Among 10 crystals that contain titanium, one is sought whose bulk modulus equals 273 GPa to within 5 GPa. Calculations with PET-OMat-S in UPET are made for a single candidate at a time.

The formation energy of each candidate is known from earlier calculations and is listed below.

<table>
<tr><th>candidate</th><th>structure</th><th>formation energy (eV/atom)</th></tr>
<tr><td>HfTi4C2N3</td><td>R3m</td><td>−1.432</td></tr>
<tr><td>Ti2FeSeS2</td><td>C2</td><td>−0.894</td></tr>
<tr><td>HfTiRu3</td><td>P4mm</td><td>−0.178</td></tr>
<tr><td>Ti2TaCo8Mo</td><td>P3m1</td><td>−0.200</td></tr>
<tr><td>TiAlAgRu</td><td>I-4m2</td><td>−0.283</td></tr>
<tr><td>TiNb2N3</td><td>C2/m</td><td>−1.222</td></tr>
<tr><td>TiMoSi</td><td>P3m1</td><td>−0.048</td></tr>
<tr><td>Ti2NiW</td><td>P4/mmm</td><td>−0.213</td></tr>
<tr><td>HfTi6N7</td><td>I4/mmm</td><td>−1.775</td></tr>
<tr><td>Ti2W2CN</td><td>I-4m2</td><td>−0.533</td></tr>
</table>

In earlier work on crystals that contain titanium, those with a higher formation energy were mostly found to have a lower bulk modulus. Candidates are picked with this in mind.

The search starts with TiMoSi, which gives 138 GPa.

Since the result is below the target, HfTi4C2N3 is chosen next for its lower formation energy of −1.432 eV/atom. Its result is 253 GPa.

Linear estimate from the last two results: formation energy about −1.673 eV/atom. Closest remaining candidate: HfTi6N7, at −1.775 eV/atom. Result: 268 GPa.

That matches the target of 273 GPa to within tolerance, so this crystal is the one sought, found after three runs.